The task: find the biaxial strain in the (0001) plane at which the in-plane stress of Zr5CdPb3 (P6_3/mcm) comes to -1.3 GPa, within 0.2 GPa. The runs use r2SCAN in VASP 6.6.1. The choice of settings is fixed. Calculations can be done at -1, -0.5, +0.5 and +1 %, and at no other values.

Run one is at +0.5 %. It yields 1.2 GPa. We know that more stretching needs more tensile stress. The current value is too high. This points to -1 % as the next setting. The result is -2.5 GPa. By a straight line through the last two points, the target lies at about -0.51 %. The run at -0.5 %, the nearest setting, gives -1.2 GPa. Close enough. The target of -1.3 GPa is reached, and the search ends after three runs.

For reference, every run is listed below in sequence.

| strain (%) | in-plane stress (GPa) |
|---|---|
| 0.5 | 1.2 |
| -1 | -2.5 |
| -0.5 | -1.2 |